# Share of Hf replaced by Zr needed for a given lattice parameter b in Hf3VN4 (Cmmm)

At what share of Hf replaced by Zr is the lattice parameter b of Hf3VN4 (Cmmm) equal to 8.94 Å, within 0.01 Å? MACE-MPA-0 calculations in MACE 0.3.16 give the answer. The available settings are 0, 33.3, 66.7 and 100 %, and no others can be run.

The search starts at 100 %, with a result of 9.02 Å.
Starting at the extreme setting left a value that is too high. Every remaining setting lies on one side. The next run uses 66.7 % and gives 9.00 Å.
The step helped but not enough. Going further, to 33.3 %, gives 8.96 Å.
Right direction, too short a step. The next run goes on to 0 % and gives 8.94 Å.
The result lies within the tolerance, so no further run is needed.

The table below lists all runs in the order they were made.

```
share replaced (%)  b (Å)
100                  9.02
66.7                 9.00
33.3                 8.96
0                    8.94
```